The question for HfNi (Cmcm) is at which thickness of a film with (001) faces its work function reaches 4.121 eV, within 0.002 eV. We answer it with PBEsol calculations in GPAW. The setup allows runs at 6, 8, 10 and 12 Å only, and nothing in between.

The first run, at 12 Å, gives 4.131 eV. The first run already used the setting at the end of the range, and its value came out too high. Only settings on one side remain, so the next run used 10 Å, which gave 4.128 eV. The last step went the right way but not far enough, so the next run is at 8 Å, further on. It gives 4.122 eV. That result falls inside the tolerance, and the search ends after three runs.